Runs with LDA in SIESTA 5.4.2 were used to locate the shear strain between [001] and [110] at which the band gap of SrSe (rock salt) equals 2.130 eV to within 0.004 eV. The set of possible settings is fixed: 0, +1.2, +2.4 and +3.6 %.

A first calculation at 0 % returns 2.161 eV. The opening run was at the limit of the settings and gave too high a value. All other settings are therefore on the same side, and +2.4 % came next. It returned 2.104 eV.

A straight line through the last two runs reaches the target at about +1.3 %. The nearest available setting is +1.2 %, which gives 2.133 eV. This is close enough to 2.130 eV, and the search ends after three runs.

Here are all the runs described above, in the order they were made:

\begin{tabular}{lr}
\hline
strain (\%) & band gap (eV) \\
\hline
0 & 2.161 \\
2.4 & 2.104 \\
1.2 & 2.133 \\
\hline
\end{tabular}